Among 11 point defects in crystals that contain magnesium, a crystal with a defect formation energy within 0.400 eV of −2.171 eV is sought. Each candidate is calculated in turn with PBEsol, using GPAW. Values of the outward shift of the neighbours for all candidates were available from earlier calculations and are collected below.

| candidate | crystal structure | defect | mean outward shift of neighbours (Å) |
|---|---|---|---|
| MgCuBi | half-Heusler | Bi vacancy, cell of 23 atoms | 0.088 |
| MgFe2O4 | I4_1/amd | Fe-on-Mg antisite, cell of 28 atoms | −0.082 |
| KMgF3 | cubic perovskite | Mg vacancy, cell of 39 atoms | 0.080 |
| Mg2Si | antifluorite | Si vacancy, cell of 23 atoms | −0.035 |
| MgAl2Se2S2 | I4_1md | Al vacancy, cell of 27 atoms | 0.105 |
| MgZn2 | cubic Laves | Mg vacancy, cell of 23 atoms | −0.028 |
| Mg3ZnO4 | Pm-3m | O vacancy (next to 6 Mg), cell of 31 atoms | 0.017 |
| Mg2SiGeN4 | Pc | Si-on-Ge antisite, cell of 32 atoms | −0.099 |
| Li2MgSi | P-43m | Si-on-Mg antisite (next to 8 Li, 2 Mg and 4 Si), cell of 32 atoms | −0.055 |
| Mg2Ge | antifluorite | Ge vacancy, cell of 23 atoms | −0.050 |
| MgScB4 | Pmmm | Sc-on-Mg antisite, cell of 24 atoms | −0.018 |

For point defects in crystals that contain magnesium, earlier results indicate that the defect formation energy is mostly higher where the outward shift of the neighbours is larger. The choice of candidates follows this.

A first calculation for the Bi vacancy in MgCuBi gives 2.461 eV. Above the target, the search moves to a smaller outward shift of the neighbours and takes the O vacancy in Mg3ZnO4 (0.017 Å). This gives 6.762 eV. The O vacancy in Mg3ZnO4 does not follow the expected trend: its result moved away from the target. Other factors besides the outward shift of the neighbours matter, and further candidates are calculated. Being above the target, this calls for a smaller outward shift of the neighbours. The Si-on-Ge antisite in Mg2SiGeN4, at −0.099 Å, gives −2.258 eV. This result lies within the tolerance, so this crystal is the one looked for.